## Screening of crystals of space group I4/mmm that contain arsenic for a target density

For 10 crystals of space group I4/mmm that contain arsenic, the density is computed one by one with r2SCAN using GPAW, until a value of 5.070 g/cm³ within 0.100 g/cm³ is found.

Each candidate is listed with its mean atomic mass, which is known beforehand.

```
candidate	mean atomic mass (u)
LaPd2As2	100
CsCo2As2	80
BaPd2As2	100
BaBe2As2	61
KCo2As2	61
BaCaPd4As4	90
ScAl2InAs4	64
BaRh2As2	99
RbCo2As2	71
CaPd2As2	81
```

For crystals of space group I4/mmm that contain arsenic, a higher density has mostly been found together with a higher mean atomic mass in earlier results, and candidates are chosen on this basis.

The first crystal calculated is CsCo2As2, with a density of 6.168 g/cm³. As the value lies above the target, ScAl2InAs4 is selected, having a lower mean atomic mass of 64 u. It gives 5.240 g/cm³. Since the result is too high, a lower mean atomic mass is required. The candidate BaBe2As2 (61 u) gives 5.069 g/cm³. This crystal is accordingly taken as the one that was looked for, and no further crystals are examined.